For ZnSiN2 (P3m1), the strain along [0001] under uniaxial stress is sought at which the uniaxial stress comes to −1.778 GPa, with a tolerance of 0.300 GPa. Each run uses PBE as implemented in SIESTA 5.4.2. The available runs are restricted to the settings -1, -0.5, +0.5 and +1 %.

The search starts at +0.5 %, where the result is 1.587 GPa. As the current value is too high and more stretching needs more tensile stress, the search moves to −0.5 %. The result there is −1.733 GPa. With this result the target of −1.778 GPa is met within the tolerance, and the search ends.